We run CP2K with LDA at several values of the number of layers until the minimum direct gap of SnSe2 (CdI2 type) lies within 0.003 eV of 0.944 eV. We restrict the calculations to the settings 1, 2, 3 and 4 layers, since the setup admits no others.

The first run, at 4 layers, gives 0.864 eV. The value from the first run is too low. That run used an extreme setting, so the search moves to the one side left open and tries 3 layers. The result is 0.937 eV. The direction is right and the step too small. We run next at 2 layers, which yields 0.945 eV. With this result inside the tolerance around the target of 0.944 eV, the search concludes after three runs.